# Finding the biaxial strain in the (001) plane that gives Si2GeSnO8 (Cmmm) a wanted volume per atom

Question: what biaxial strain in the (001) plane gives Si2GeSnO8 (Cmmm) a volume per atom of 9.26 Å³, within 0.02 Å³? Runs at several settings with rigid-ion Morse in LAMMPS answer it. Possible runs are restricted to the settings -1.6, -0.8, 0, +0.8 and +1.6 %.

Starting at 0 %, the value comes out as 9.45 Å³. So far the result is too high. From physics we know that stretching a crystal usually gives it more volume. Following that, the next run is at −0.8 %, which gives 9.36 Å³. Drawing a straight line through the last two points puts the target near −1.69 %. We run at −1.6 %, the closest setting, and get 9.27 Å³. The run at −1.6 % gives 9.27 Å³, close enough to 9.26 Å³. The search is finished after three runs.